Using PBEsol in Quantum ESPRESSO, we calculate the ionisation energy of 16 films with (001) faces that contain silicon one by one until a value of 5.056 eV, within 0.100 eV, is found. The following table gives the band gap for each candidate. All values come from earlier calculations.

```
candidate	crystal structure	film	band gap (eV)
CsSi(001)	Cmcm	7.8 Å	0.27
Zr3Si3Se4O8(001)	–	8 Å, Se at the surface	0.27
Si2GeN4(001)	P2_1/m	13.6 Å	3.12
Si(001)	diamond	10.9 Å, H-capped	1.09
SiO2(001)	P4_32_12	5.3 Å	3.37
MgSiO3(001)	C2/c	7.4 Å	3.09
ZrSiO4(001)	–	8 Å, O at the surface	4.13
Al2SiO5(001)	Cmcm	13.6 Å	4.93
Al2Ga2SiO8(001)	C2/m	22.3 Å	1.85
Si5S2O8(001)	–	9 Å, S at the surface	2.88
NaScSi2O6(001)	C2/c	10.3 Å	2.42
AlInSi2O7(001)	–	9 Å, In at the surface	2.15
Si3GeO8(001)	Immm	9.1 Å	2.21
TiSiO4(001)	P2/c	8.9 Å	1.70
Al2Si2O7(001)	–	9 Å, Al at the surface	4.76
Zr3Si3S4O8(001)	–	8 Å, S at the surface	1.20
```

For films with (001) faces that contain silicon, earlier results indicate that the ionisation energy is mostly higher where the band gap is larger. The choice of candidates follows this trend.

Starting with MgSiO3(001), we obtain an ionisation energy of 5.937 eV.

Too high. Following the rule of thumb, we move to a smaller band gap and calculate Si3GeO8(001) (2.21 eV), which gives 7.500 eV.

Here the rule of thumb fails, since Si3GeO8(001) lies further from the target than before. Other factors besides the band gap play a part, and the search continues. We are above the target, so a crystal with a smaller band gap comes next. For CsSi(001), with 0.27 eV, the value is 2.346 eV.

Drawing a straight line through the last two results, we expect the target near a band gap of 1.29 eV. The closest remaining candidate is Zr3Si3S4O8(001) (1.20 eV), which yields 5.966 eV.

A straight line through the last two results puts the target at a band gap of about 0.97 eV. Of the candidates left, Si(001) comes nearest, at 1.09 eV, and it gives 4.991 eV.

This is close enough to the target of 5.056 eV, so this is the crystal we set out to find.